Tuning the in-plane stress of WTeO6 (Cmmm) by changing the biaxial strain in the (100) plane

Using r2SCAN in VASP 6.6.1, we will search for the biaxial strain in the (100) plane at which the in-plane stress of WTeO6 (Cmmm) comes to 7.0 GPa, allowing a deviation of 0.8 GPa. Keep in mind that runs can only be done at the following settings: -1.6, -0.8, +0.8 and +1.6 %.

Starting at -0.8 %, the result is -4.1 GPa. So far the value is too low. Since more stretching needs more tensile stress, the next setting should lie on the side this points to, so we try +1.6 %. It gives 7.4 GPa.

Since this lies within the tolerance, no further runs are needed. For a finer answer, interpolation between the runs puts exactly 7.0 GPa at roughly +1.517 %.